**The c-axis Drude plasma energy of crystals of two elements and the search for a target value**

The question in this part is which of 10 crystals of two elements has a c-axis Drude plasma energy of 3.2 eV, within 0.3 eV, where the c-axis Drude plasma energy is calculated for one candidate at a time with PBE in SIESTA. The Fermi velocity of each candidate is already known from earlier calculations and is listed in the table below.

```
candidate  structure  mean Fermi velocity (×10⁵ m/s)
LiTi2         I4/mmm                             2.9
Y2C             R-3m                             2.2
MgB2          P6/mmm                             8.3
Ba2N            R-3m                             3.0
CaLa          P4/mmm                             3.2
MoSb         WC type                             4.9
RhRu            R-3m                             5.9
AuPt          P4/mmm                             4.8
AgAu          P4/mmm                            12.6
LiPt         WC type                             8.8
```

For crystals of two elements, earlier results indicate that a higher Fermi velocity usually goes together with a higher c-axis Drude plasma energy. This helped in deciding which candidate to try.

The first candidate is Y2C, whose c-axis Drude plasma energy comes out as 1.6 eV. The result is too low, which points to a higher Fermi velocity. The next candidate is therefore MoSb, with a Fermi velocity of 4.9 ×10⁵ m/s, and it gives 4.5 eV. According to a straight line through the last two results, a Fermi velocity of about 3.7 ×10⁵ m/s should meet the target. The closest of the remaining crystals is CaLa, with 3.2 ×10⁵ m/s, which gives 3.4 eV. This value is sufficiently close to the target, so this crystal is the one the search was aiming for.